Calculations with PBE+D3(BJ) in GPAW 26.7.0, made for one candidate at a time, are used to identify which of 11 single layers has an in-plane Young's modulus of 25.4 N/m, within 2.0 N/m. Earlier calculations give the mean nearest-neighbour distance of each candidate, as listed below.

| candidate | mean nearest-neighbour distance (Å) |
|---|---|
| As | 2.474 |
| Ga2SeS | 2.420 |
| Ga2TeSe | 2.519 |
| In2SeS | 2.594 |
| Al2TeSe | 2.551 |
| Ge | 2.368 |
| CdCl2 | 2.652 |
| C | 1.424 |
| Si | 2.247 |
| Al2SeS | 2.386 |
| MgCl2 | 2.505 |

Among single layers, a larger mean nearest-neighbour distance has mostly gone with a lower in-plane Young's modulus in earlier results. The choice of candidate follows this.

1. The first candidate is Ga2SeS, with a calculated in-plane Young's modulus of 74.2 N/m.
2. Because the last result is too high, CdCl2 is chosen next for its larger mean nearest-neighbour distance, 2.652 Å. It yields 26.5 N/m.

In total two runs were needed to find the crystal that was looked for.